The lattice parameter a of PbO2 (rutile) is to reach 5.032 Å within 0.004 Å. The share of O replaced by C needed is found by calculations with PET-OMAD-S in UPET. Of all settings, only 0, 3.12, 6.25 and 12.5 % can be used for runs.

At 12.5 %: 5.085 Å. With the value from the extreme setting too high, the search moves inward to 3.12 %, which gives 5.030 Å. That matches 5.032 Å within tolerance, and the search stops here, after two runs.